# Control of mean nearest-neighbour distance in CoPdF4 (Cmmm) by biaxial strain in the (001) plane

Problem: determine the biaxial strain in the (001) plane that gives CoPdF4 (Cmmm) a mean nearest-neighbour distance of 2.0655 Å ± 0.0007 Å. Method: CHGNet 0.3.0, as run in the chgnet package. Only the settings 0, +0.5, +1 and +1.5 % can be computed.

The search starts at +0.5 %. The result there is 2.0592 Å. Result so far: too low. Physical basis for the next step: stretching a crystal usually moves its atoms apart. Next setting: +1.5 %, giving 2.0654 Å. The target is reached within the tolerance after two runs, and the search ends here.